Looking among crystals that contain bismuth for one with a given elastic constant C44

The question is which of 8 crystals that contain bismuth has an elastic constant C44 of 8.61 GPa, within 2.00 GPa. The elastic constant C44 is calculated with MACE-MPA-0 in MACE, one candidate at a time.

Based on earlier calculations, the candidates have the following formation energy:

| candidate | structure | formation energy (eV/atom) |
|---|---|---|
| LaLuBiAs | R3m | −1.1817 |
| YAlGaBiO6 | R3 | −2.5193 |
| Rb6BiAs | P4/mmm | −0.2508 |
| Au2SnBi | P-6m2 | −0.1247 |
| CeCu2BiSe2O2 | P4mm | −1.3659 |
| CsBi2 | cubic Laves | −0.2885 |
| K2NbBiO6 | R3 | −1.9392 |
| Al4GaBiAs4 | R3m | −0.3398 |

The choice is guided by a trend seen in earlier results for crystals that contain bismuth: a higher formation energy mostly goes with a lower elastic constant C44. I began with Al4GaBiAs4 and got an elastic constant C44 of 24.10 GPa. Too high. Moving to a higher formation energy, the next candidate is Rb6BiAs at −0.2508 eV/atom, giving 8.81 GPa. Close enough: this is the crystal that was wanted.